Screening crystals of space group Pm for a target density

To identify which of 12 crystals of space group Pm has a density of 6.482 g/cm³, within 0.200 g/cm³, candidates are calculated singly with PBEsol in VASP. For every candidate, the mean atomic mass is known in advance, as listed here.

```
candidate     mean atomic mass (u)
CoNi5Pd2Si8                  49.37
In6Sb3As2P                  102.92
Al3GaPN3                     27.96
ScAl4Ga3N8                   29.63
Ga3InAs3P                    72.47
Zn3HgSe4                     89.08
Hf3NiSi4                     88.31
TaNb3O10                     44.26
Ni3Pt3Si2Ge                  98.90
ZnGa2In2CuO8                 44.71
In4As3P                      89.38
ZnCdHg2S4                    88.40
```

As a guide, earlier data on crystals of space group Pm show that the density is mostly higher for those whose mean atomic mass is higher. The search starts with Hf3NiSi4, which gives 9.290 g/cm³. With the result too high, the search turns to a lower mean atomic mass. CoNi5Pd2Si8, with 49.37 u, gives 6.580 g/cm³. This crystal therefore meets the criterion, and the search stops after two runs.